How the biaxial strain in the (0001) plane can be chosen to give Al3Ga3AsP5 (P3m1) a required minimum direct gap

Here the aim is to adjust the biaxial strain in the (0001) plane until the minimum direct gap of Al3Ga3AsP5 (P3m1) comes within 0.01 eV of 1.89 eV. Each run is a calculation with rSCAN in GPAW. The crystal structures used here had previously been relaxed with PBEsol. The available settings are limited to -0.5, 0, +0.5 and +1 %, and the answer must be sought among these.

To begin with, we try +0.5 %, and the result is 1.75 eV. So far the result is too low. To find out which direction raises it, we try 0 % and obtain 1.82 eV. Assuming a straight line through the two most recent points, we expect the target at about −0.50 %. The run at −0.5 %, the nearest available setting, gives 1.89 eV. The value agrees with the target of 1.89 eV within the tolerance, which concludes the search after three runs.